For V6SiGe (Pm-3) I looked for the strain along [001] under uniaxial stress that gives a uniaxial stress of 1.792 GPa, accepting a deviation of up to 0.300 GPa. The calculations were done with SevenNet-l3i5 in SevenNet. Runs are available only at -2.4, -1.2, +1.2 and +2.4 %.

Starting point: -2.4 %, with a result of -2.589 GPa.

The value so far is too low. Since more stretching needs more tensile stress, I moved to +1.2 %, which gave 1.742 GPa.

The result is within tolerance of the target, so no further runs are needed. Total: two runs.